### Looking for the right net spin moment per atom among crystals of space group P2_1

Here the goal is a net spin moment per atom of 1.249 μB, to within 0.030 μB, and the candidates are 8 crystals of space group P2_1. Using r2SCAN in the unnamed plane-wave code, we calculate them one at a time. The crystal structures were relaxed beforehand with PBE, a different method from the one used for these values.

From previous calculations, the candidates have these values of density of states near the Fermi level:

\begin{tabular}{lr}
\hline
candidate & DOS within 0.2 eV of the Fermi level (states/eV per atom) \\
\hline
Mn2AlAs & 0.506 \\
Mn2AlSb & 0.569 \\
Mn2SiGe & 0.298 \\
CrAlCuSb & 0.473 \\
MnCrAlSb & 0.551 \\
CrCoSi2 & 0.476 \\
InCo2Sb & 0.401 \\
MnFeGe2 & 0.508 \\
\hline
\end{tabular}

Among crystals of space group P2_1, a higher density of states near the Fermi level has mostly gone together with a larger net spin moment per atom in earlier results. That helps decide which candidate to try.

The first candidate is Mn2AlSb, with a net spin moment per atom of 1.327 μB. That is too high, so the next pick has a lower density of states near the Fermi level: MnCrAlSb, at 0.551 states/eV per atom. It gives 1.258 μB. So this is the crystal we set out to find, and it took two runs to get there.